At which share of Ta replaced by Nb does the lattice parameter a of TaS2 (CdI2 type) reach 3.3715 Å, within 0.0002 Å? r2SCAN+D3(BJ) calculations in the unnamed plane-wave code are used to find out. Runs are available only at 0, 25, 50, 75 and 100 %.

At 0 %, the starting point, the result is 3.3631 Å. The starting run, at the edge of the range, returned a value below the target. This leaves settings on a single side. The run with 25 % follows and yields 3.3666 Å. From the last two runs, a straight line places the target at roughly 60 %, so the nearest available setting, 50 %, is run next and gives 3.3690 Å. A straight line through the last two runs reaches the target at about 76 %. The nearest available setting, 75 %, gives 3.3708 Å. The step helped but did not suffice. At 100 %, further along, the result is 3.3714 Å. The search is complete after five runs, since this value is within the tolerance.